Using N12 in VASP, we determine the biaxial strain in the (110) plane at which GaN (rock salt) attains a volume per atom of 9.44 Å³, to within 0.02 Å³. We compute this quantity only at -1.5, -0.75, 0, +0.75 and +1.5 %.

At 0 %, the calculation yields 9.22 Å³.

With the current value too low, we turn to +1.5 %, because stretching a crystal usually gives it more volume. This run yields 9.43 Å³.

The result meets the tolerance, and no further runs are needed.